Sn3Se4S2 (R3): the pressure for a given density

The task is to find the pressure at which Sn3Se4S2 (R3) has a density of 5.64 g/cm³, within 0.01 g/cm³. The calculations use PBE+D3(BJ) in Quantum ESPRESSO. Runs are possible only at 0, 0.5, 1, 1.5 and 2 GPa.

The first run, at 0 GPa, gives 5.55 g/cm³. So far the value is too low. It is known that pressure raises the density. This points to 1 GPa as the next setting. The result is 5.71 g/cm³. The linear estimate from the last two runs is about 0.56 GPa. The next run uses the nearest available setting, 0.5 GPa, and gives 5.64 g/cm³. The result is close enough to the target. No further runs are needed.